Selection of a crystal from crystals of space group Cm that contain selenium for a set density

The aim was to find which of 11 crystals of space group Cm that contain selenium had a density of 5.67 g/cm³, within 0.06 g/cm³. The density was calculated with Stillinger-Weber in LAMMPS for one candidate at a time. For all candidates, the mean atomic mass was available beforehand. The values are listed below.

```
candidate	mean atomic mass (u)
ZnCd5SeS5	72
ZnHg3Se4	123
Zn2TeSe	84
Cd5HgSe6	103
Zn3HgTe2SeS	95
Zn3CdSeS3	60
Cd6TeSe5	100
Zn5Te2Se2S	77
Zn3CdTeSeS2	72
Zn5Se2S3	58
ZnCd3Te2SeS	96
```

In earlier results for crystals of space group Cm that contain selenium, crystals whose mean atomic mass was higher mostly also had a higher density. Candidates were chosen with this in mind.

The first calculation, for ZnCd3Te2SeS, yielded 5.59 g/cm³. The value lay below the target, so the search moved to a higher mean atomic mass. For Cd5HgSe6, with 103 u, the calculation gave 6.16 g/cm³. The value lay above the target, so the search moved to a lower mean atomic mass. For Cd6TeSe5, with 100 u, the calculation gave 5.78 g/cm³. The search ended without a match. The results so far, together with the rule that guided the search, placed the mean atomic mass of the wanted crystal between 96 u and 100 u, but none of the untried candidates had a mean atomic mass in that range. The closest result was that of ZnCd3Te2SeS, at 5.59 g/cm³.